The minimum direct gap of crystals of four elements: finding a suitable crystal

Which of 13 crystals of four elements has a minimum direct gap of 4.799 eV, within 0.200 eV? To answer this, we calculate the minimum direct gap of one candidate after another with HSE06@PBE in GPAW. The crystal structures used here had previously been relaxed with LDA. The mean atomic mass of each candidate is already known and is listed below.

```
candidate,structure,mean atomic mass (u)
CsLiPb2Cl6,P4/mmm,77
Al6Sb2As3P,Pmm2,55
AlIn7As2P6,Pm,73
MgZn2CdO4,Pm,41
SiGeN2O,P2_1,29
NaTaSO2,P4/mmm,54
Al2GaInO6,P-3m1,33
Ba4Zr3HfO12,Im-3m,60
AlGa2InP4,Cm,51
ZnCdHgS3,Imm2,79
KLaSn2O6,P4/mmm,51
Rb2Zn3TeN2,P6/mmm,65
GaB2PN2,P3m1,25
```

For crystals of four elements, earlier results indicate that the minimum direct gap is mostly smaller where the mean atomic mass is higher. The choice of candidate is guided accordingly.

1. For CsLiPb2Cl6, the first candidate, the minimum direct gap is found to be 2.240 eV.
2. The result falls short of the target. We therefore turn to AlGa2InP4, whose mean atomic mass is lower at 51 u, and obtain 2.096 eV.
3. The result for AlGa2InP4 has moved away from the target, contrary to the rule of thumb. Evidently the mean atomic mass is not all that determines the outcome. The search continues. Since the value is too low, the next candidate should have a lower mean atomic mass. We choose SiGeN2O (29 u), which gives 5.650 eV.
4. The last two results suggest, on a straight line, a mean atomic mass of about 34 u. We therefore calculate Al2GaInO6, whose mean atomic mass of 33 u is the closest remaining, and obtain 4.706 eV.

The value is within the tolerance of the target, and this crystal is the one sought.